The question is at which biaxial strain in the (0001) plane the mean nearest-neighbour distance of Zn8Se3S5 (P3m1) reaches 2.359 Å, within 0.001 Å. Calculations with PET-MAD-S 1.6 in UPET answer it. Runs are available only at -2, -1, 0, +1 and +2 %.

At -2 %, the first run gives 2.345 Å.

The last result was too low. The next setting was chosen on the side indicated by a known effect. That effect is that stretching a crystal usually moves its atoms apart. With -1 %, the value is 2.353 Å.

A straight line through the last two runs reaches the target at about -0.3 %. The nearest available setting is 0 %. It gives 2.359 Å.

The search finished after three runs. The last result is within the tolerance.